**Locating the pressure at which KClO4 (F-43m) reached the desired mean nearest-neighbour distance**

The question was at which pressure the mean nearest-neighbour distance of KClO4 (F-43m) would reach 1.7171 Å, within 0.0020 Å. Calculations with PBEsol in GPAW were used to answer it. No settings other than 0, 1.5, 3 and 4.5 GPa could be used for the runs.

Starting at 0 GPa, the calculation gave 1.7442 Å.

So far the result had been too high. It is known that pressure usually brings the atoms closer together. The search therefore moved to 3 GPa, and this gave 1.7164 Å.

Since the value was within the tolerance, the search concluded, having required two runs in all.